For AlInAs2 (R3m), we look for the biaxial strain in the (0001) plane that brings the mean nearest-neighbour distance to 2.541 Å, allowing a tolerance of 0.001 Å. Each run is a calculation with PW91 in SIESTA 5.4.2. The calculations are limited to a fixed set of settings, namely -1, 0, +1 and +2 %, and no values in between are available.

We begin at -1 % and obtain 2.532 Å.

The value so far is too low. Since stretching a crystal usually moves its atoms apart, the next setting should lie on the side this indicates, and so we take +1 %, which gives 2.550 Å.

From a linear estimate based on the last two runs, the target should lie near 0.0 %. The run at 0 %, as close as the settings allow, gives 2.541 Å.

That meets the tolerance, and we can stop after three runs.